Adjusting uniaxial strain along x to reach a target pressure in ZnO (wurtzite)

The aim of this series is to determine at which uniaxial strain along x the pressure of ZnO (wurtzite) reaches −4.01 GPa, within 0.20 GPa. Calculations with LDA in the unnamed code are used to answer this. The runs are restricted to +0.6, +1.2, +1.8, +2.4 and +3 %, and no other settings are available.

The initial run was made at +1.2 % and produced −1.89 GPa. The value obtained so far is too high. Since stretching a crystal lowers the pressure in it, the next run was made at +2.4 %, which gives −3.68 GPa.

The direction of the last step was correct, but its size was not sufficient. Proceeding further to +3 % gave −4.55 GPa. The available settings do not permit a result within the tolerance. The results for +2.4 % and +3 %, which are adjacent, bracket the target of −4.01 GPa without either falling inside the tolerance. The setting +2.4 % comes nearest, with −3.68 GPa, and linear interpolation gives an estimate of about +2.63 % for the target.